The question is which biaxial strain in the (0001) plane gives GaInAs2 (R-3m) a strain normal to the plane of 1.096 %, within 0.200 %. It is answered by calculations with PET-OMat-S, carried out in UPET. Calculations are available only at the following settings: -1.6, -0.8, +0.8 and +1.6 %.

At +1.6 %, the first run yields -1.692 %.
The next run uses +0.8 % and gives -1.006 %. This choice follows from the value so far being too low, since a crystal that is stretched in a plane usually gets thinner across it.
Drawing a straight line through the last two results gives about -1.65 % for the target. The run is made at -1.6 %, the nearest available setting, and yields 2.282 %.
The last two runs, joined by a straight line, point to about -0.73 %. The nearest setting that can be used is -0.8 %, giving 1.123 %.
That is close enough to 1.096 %, and no further runs are made. In total four runs were needed.